Screening crystals of space group C2/c by band gap

Which of 8 crystals of space group C2/c has a band gap of 4.05 eV, within 0.20 eV? We calculate the band gap with r2SCAN+rVV10 in VASP, one candidate at a time. Note the two steps: the structures were relaxed with PBEsol, and the properties were calculated afterwards with a different method. The table below lists the mean atomic mass of each candidate, which is already known.

```
candidate	mean atomic mass (u)
ScGaO3	32.5
RbSbO2	59.8
Al2Ge2O7	28.3
TaW2Mo	161.1
Fe4B3	36.5
CsSbO2	71.7
YNbO4	41.0
KSbO2	48.2
```

Earlier results for crystals of space group C2/c show that those with a higher mean atomic mass mostly have a smaller band gap. We use this to guide the choice of the next candidate.

For KSbO2, the first candidate, the calculated band gap is 2.17 eV.

Too low. The next choice is Al2Ge2O7, with a lower mean atomic mass of 28.3 u, and it yields 4.20 eV.

With a result this close to 4.05 eV, this crystal is the answer, found after two runs.